The task is to find which of 10 crystals that contain gallium has a volume per atom of 29.0 Å³, to within 0.6 Å³. The volume per atom is calculated for one candidate at a time with PET-OMat-S in UPET 0.3.1. The candidates and their known mean atomic masses are listed below.

| candidate | structure | mean atomic mass (u) |
|---|---|---|
| ScAl4GaN6 | Cm | 25.6 |
| ScNb2GaO8 | C222 | 35.7 |
| Al2GaInP4 | P3m1 | 45.3 |
| GaIn2SbP2 | P3m1 | 80.5 |
| NbGaCu4O8 | I-4m2 | 38.9 |
| Al2GaSbP2 | P3m1 | 51.2 |
| CaGa2S4 | Cccm | 44.0 |
| Ga2AgAsS2 | I-4m2 | 64.4 |
| Ga2In2BiAs3 | P3m1 | 100.4 |
| Al2Ga4P3N3 | Pm | 39.0 |

In crystals that contain gallium, earlier calculations show the volume per atom tending to be larger when the mean atomic mass is higher. Candidates are chosen with this in mind.

First candidate: NbGaCu4O8, giving a volume per atom of 12.1 Å³.

The value falls short of the target. We therefore moved to Ga2In2BiAs3, whose mean atomic mass is higher at 100.4 u, and obtained 29.0 Å³.

This is the crystal sought, and the search ends after two runs.